**A target formation energy among crystals that contain lanthanum**

The question is which of 10 crystals that contain lanthanum has a formation energy of -2.5634 eV/atom, within 0.0900 eV/atom. We calculate the formation energy with PBEsol in VASP, one candidate at a time.

The table below lists the mean nearest-neighbour distance for every candidate, taken from earlier calculations.

```
candidate            mean nearest-neighbour distance (Å)
LaScCu2Te2O2 (P4mm)                                 2.41
La3SiI5 (P-1)                                       2.98
NaLaSn2S6 (P4/mmm)                                  2.68
K2LaAlTe4 (C2/m)                                    3.06
La2V2O7 (Fd-3m)                                     2.03
La2Y2N3F3 (Pm)                                      2.33
LaInCu2Te2O2 (P4mm)                                 2.44
Ca3La3CdPb (R-3m)                                   3.48
La2Ti2O7 (Fd-3m)                                    2.05
La2CuPdSi4 (Amm2)                                   2.60
```

The choice is guided by earlier results for crystals that contain lanthanum, in which a larger mean nearest-neighbour distance mostly came with a higher formation energy.

We start with La2V2O7, and its formation energy comes out at -2.9741 eV/atom.

The result is below the target, so we pick a crystal with a larger mean nearest-neighbour distance, namely La2Y2N3F3 at 2.33 Å, and get -2.5833 eV/atom.

That meets the target of -2.5634 eV/atom within the tolerance, so this crystal is the answer. The search took two runs.